# Search over biaxial strain in the (0001) plane for a target mean nearest-neighbour distance of GaP (R-3m)

Target: mean nearest-neighbour distance of GaP (R-3m) equal to 2.324 Å (tolerance 0.002 Å). Varied: biaxial strain in the (0001) plane. Method: PBE, CP2K 2026.2. Runs exist for -1.5, -0.75, 0, +0.75 and +1.5 % only. Other settings are not covered.

Run 1: +1.5 %, result 2.330 Å. 0 % is chosen next. The value so far is too high, and stretching a crystal usually moves its atoms apart. The run with 0 % gives 2.314 Å.

From the last two points, a straight line predicts the target at about +0.94 %. Running at +0.75 %, the nearest available value, gives 2.323 Å. This value meets the target within the tolerance, and the search is finished after three runs.

For reference, the complete list of runs follows, ordered by time of execution.

| strain (%) | mean nearest-neighbour distance (Å) |
|---|---|
| 1.5 | 2.330 |
| 0 | 2.314 |
| 0.75 | 2.323 |